For AlGaInN3 (Cc), we search for the biaxial strain in the (100) plane that gives a volume per atom of 12.603 Å³ within 0.030 Å³. The calculations use PBEsol in Quantum ESPRESSO. Only the settings -1.2, 0, +1.2 and +2.4 % are open to calculation.

At 0 %, the first run yields 12.211 Å³. So far the result is too low, and stretching a crystal usually gives it more volume. The search therefore continues with +2.4 % and obtains 12.607 Å³. This lies within the tolerance of the target, so the search ends.